Calculations with PET-MAD-S 1.6 in UPET 0.3.1 determine at which biaxial strain in the (11-20) plane the density of MgTe (wurtzite) comes to 3.80 g/cm³ within 0.01 g/cm³. The available settings are limited to -2, -1, 0, +1 and +2 %.

At 0 %, the first calculation yields 3.73 g/cm³.

So far the result is too low. From physics, stretching a crystal usually lowers its density. This points to -1 %, and the run gives 3.77 g/cm³.

The last two runs define a straight line that meets the target at about -1.7 %. We therefore calculate at -2 %, the nearest option, which gives 3.80 g/cm³.

This satisfies the tolerance, and the search concludes.